For LuNbP2I2 (Pm), the band gap should reach 1.421 eV, within 0.005 eV. The biaxial strain in the (100) plane needed is found with TASK in GPAW. All structures had first been relaxed, using PBE+D3(BJ). The choice is limited to 0, +1.5, +3 and +4.5 %, since runs are possible only there.

The search starts at 0 %, which gives 1.472 eV. At the first setting, which lies at one end of those available, the value is too high. It follows that the next candidate is +1.5 %. This run gives 1.453 eV.

The last two runs, joined by a straight line, point to about +4.0 %. At +4.5 %, the nearest available setting, the value is 1.375 eV. By a straight line through the last two points the target lies at about +2.7 %. The run at +3 %, nearest to it, gives 1.418 eV. The result is within the tolerance, and no further run is needed.

The complete set of runs, in chronological order, is given in the table.

```
strain (%)	band gap (eV)
0	1.472
1.5	1.453
4.5	1.375
3	1.418
```